We sought the shear strain between [001] and [110] at which the band gap of BAs (zinc blende) reaches 1.08 eV, within 0.01 eV, using LDA calculations in Elk. All calculations were carried out on structures that had been relaxed beforehand using PBEsol. Runs can be carried out only at 0, +1.12, +2.25 and +3.38 %, with no intermediate settings.

Starting at 0 %, we obtain 1.13 eV. With the first run placed at one end of the range of settings and its result too high, all remaining candidates lie on a single side. Among them, +1.12 % comes next, and it gives 1.08 eV. Since this is within the tolerance, the search is complete after two runs.